The aim here is to find the pressure for which ReMoTe4 (P-6m2) has a change in volume per atom of -8.52 %, to within 0.30 %. Calculations were carried out with VASP 6.6.1 at the rVV10 level. Runs are available at 1, 2, 3 and 4 GPa and at no other settings.

We began at 1 GPa, which yields -2.61 %.
Since the first run was made at an extreme setting and the value obtained was too high, the remaining settings all lie on one side. Of these, 3 GPa is the next, and it gives -6.54 %.
The last two values, joined by a straight line, point to about 4.0 GPa. Since 4 GPa is the closest available setting, it was used next and gives -8.31 %.
With the target of -8.52 % now matched within the tolerance, the search ends after three runs.